### Identification of a crystal with a specified maximum zone-centre phonon frequency without LO shift among crystals that contain tellurium

Calculations with PBE in VASP were run one candidate at a time to find which of 16 crystals that contain tellurium gives a maximum zone-centre phonon frequency without LO shift of 295 cm⁻¹ within 10 cm⁻¹.

From earlier calculations, the mean nearest-neighbour distance was available for every candidate:

| candidate | structure | mean nearest-neighbour distance (Å) |
|---|---|---|
| InAuTeSe | R3m | 2.72 |
| LiAuTe | Fddd | 2.70 |
| KLiTe2 | P6_3/mmc | 3.06 |
| ZnCd2HgTe4 | P3m1 | 2.80 |
| La2TeS2 | P-3m1 | 2.96 |
| Cd3Hg2Te4Se | I-4m2 | 2.82 |
| Zn5TeSeS3 | Imm2 | 2.42 |
| GeSnTe2 | R3m | 2.98 |
| Ca4TeCI2 | C2/m | 2.80 |
| In2TeC | R3m | 2.39 |
| Zn2TeS | P3m1 | 2.44 |
| Ce2TeS2 | P-3m1 | 2.90 |
| AgInTe2 | P-4m2 | 2.82 |
| TaTe4 | P4/mcc | 2.90 |
| Eu2TeS | P4/mmm | 3.11 |
| GaCuTeSe | P4/mmm | 2.74 |

Previous results for crystals that contain tellurium had shown that a larger mean nearest-neighbour distance was mostly accompanied by a lower maximum zone-centre phonon frequency without LO shift, and the next pick was based on this. A first calculation for ZnCd2HgTe4 returned 172 cm⁻¹. With the result too low, the search moved to a smaller mean nearest-neighbour distance: Zn2TeS (2.44 Å), which gave 281 cm⁻¹. A linear estimate from the last two results placed the target near a mean nearest-neighbour distance of 2.39 Å. The closest remaining candidate, In2TeC at 2.39 Å, returned 476 cm⁻¹. The last two results, joined by a straight line, indicated a mean nearest-neighbour distance of roughly 2.44 Å. The next candidate was Zn5TeSeS3 (2.42 Å), giving 300 cm⁻¹. This crystal matched the requirement, and the search ended after four runs.